Among 12 films that contain selenium, the search looks for an ionisation energy of 5.79 eV, within 0.04 eV. Each candidate is calculated in turn with PBEsol in VASP. Before these calculations, each structure was relaxed with PBE.

For each candidate, the band gap from earlier calculations is as follows.

| candidate | crystal structure | film | band gap (eV) |
|---|---|---|---|
| CdHgSeS(11-20) | – | 9 Å, S at the surface | 1.10 |
| ZnCdSeS(11-20) | P3m1 | 6.1 Å | 1.97 |
| Ga4Se5S(010) | – | 12 Å, S at the surface | 1.23 |
| AlAgSe2(110) | I-42d | 10.7 Å | 1.58 |
| ZnHg4Se5(11-20) | R3m | 8.7 Å | 0.71 |
| Pb3TeSe2(100) | Immm | 12.8 Å | 0.97 |
| BaAg2SnSe4(010) | I222 | 11.6 Å | 1.05 |
| MgZnSe2(11-20) | R3m | 16.6 Å | 1.84 |
| Pb6SeS5(10-10) | P-3m1 | 7.4 Å | 0.95 |
| Ge3TeSeS(010) | Cm | 10.0 Å | 0.69 |
| LiGaSe2(11-20) | R3m | 16.2 Å | 0.62 |
| InCuSe2(110) | I-42d | 4.2 Å | 1.23 |

The choice is guided by earlier results for films that contain selenium: where the band gap is larger, the ionisation energy is mostly higher as well.

First: InCuSe2(110), with an ionisation energy of 5.36 eV. That is too low, so a crystal with a larger band gap is next: MgZnSe2(11-20), at 1.84 eV. It gives 5.94 eV. A straight line through the last two results puts the target at a band gap of about 1.68 eV. Of those left, AlAgSe2(110) comes nearest (1.58 eV) and gives 5.81 eV. The match to 5.79 eV identifies this crystal as the one sought. Three runs were made in all.